Tuning the minimum optical phonon frequency of ZnHgTeS (Pmm2) by varying the biaxial strain in the (001) plane

We look for the biaxial strain in the (001) plane that brings the minimum optical phonon frequency of ZnHgTeS (Pmm2) to 32.5 cm⁻¹, with a tolerance of 0.9 cm⁻¹, using PBE calculations in SIESTA 5.4.2. Calculations are possible at -0.8, 0, +0.8 and +1.6 %, but not at any setting in between.

The first run, at -0.8 %, gives 19.8 cm⁻¹.

At the extreme setting the value is too low. With no setting further out to try, the search has to continue on the opposite side, and +0.8 % is the next candidate. Its result is 32.7 cm⁻¹.

This result is close enough to the target, so no further runs are needed.